# Tuning CoPtO2 (R-3m) to a set product of resistivity and mean free path through the pressure

For CoPtO2 (R-3m), the pressure is changed until the product of resistivity and mean free path comes to 20.43 ×10⁻¹⁶ Ω m², within 0.07 ×10⁻¹⁶ Ω m². Method: PBEsol. Program: the unnamed code. Runs are available only at 0, 1.5, 3 and 4.5 GPa.

At 0 GPa, the first run gives 21.88 ×10⁻¹⁶ Ω m². The first run sat at an extreme setting and came out too high. That leaves settings on one side only. 3 GPa is next. It gives 20.70 ×10⁻¹⁶ Ω m².

That step was too small. The next run goes further, to 4.5 GPa. It gives 20.41 ×10⁻¹⁶ Ω m². This is within the tolerance. The search ends. Exactly 20.43 ×10⁻¹⁶ Ω m² would lie at about 4.40 GPa, interpolated between runs.